The target is a density of 15.66 g/cm³ for AuPd (R-3m), within 0.01 g/cm³. To find the biaxial strain in the (0001) plane that gives it, runs with PBEsol in GPAW were made. Calculations can only be run at -0.5, 0, +0.5 and +1 %.

The search begins at 0 %, which gives 15.82 g/cm³. Because stretching a crystal usually lowers its density, a value that is too high calls for a move toward +0.5 %. The run there gives 15.74 g/cm³. The last two runs, joined by a straight line, point to about +1.00 %. Taking the nearest setting, +1 %, gives 15.66 g/cm³. This meets the target: at +1 %, the value is 15.66 g/cm³, after three runs in total.